# Required shear strain between [1-100] and [11-20] for a given band gap of GaSe (P-6m2)

I need the shear strain between [1-100] and [11-20] at which GaSe (P-6m2) has a band gap of 2.06 eV, with a tolerance of 0.01 eV. To find it I ran MVS calculations in VASP at several settings. The geometries come from an earlier relaxation with HSE06+D3. My runs are limited to 0, +1.2, +2.4 and +3.6 %.

The first run, at +2.4 %, gives 1.94 eV. The value is below the target. With only one point I cannot tell which way to move, so I ran a second calculation at +1.2 %, which gives 2.00 eV.

A linear estimate from the last two points puts the target near 0.0 %. I ran the closest setting, 0 %, and got 2.05 eV. The result is within tolerance of the target, so no further runs are needed. Total: three runs.

I list the runs here in the sequence in which I carried them out.

```
strain (%)  band gap (eV)
2.4                  1.94
1.2                  2.00
0                    2.05
```